## Finding the biaxial strain in the (001) plane that gives Cu2HgSnSe4 (I-42m) a target in-plane stress

We ask at which biaxial strain in the (001) plane the in-plane stress of Cu2HgSnSe4 (I-42m) reaches 0.960 GPa, within 0.100 GPa, and answer with PET-OMat-S calculations in UPET. Runs are available at -2, -1, +1 and +2 % and at no other setting.

Our first run uses -1 % and returns -0.510 GPa. The value so far is too low. Since more stretching needs more tensile stress, the search moves to +2 %, which gives 1.001 GPa. The value is close enough to the target, so the search concludes after two runs. Interpolation between the calculated points gives about +1.92 % for exactly 0.960 GPa.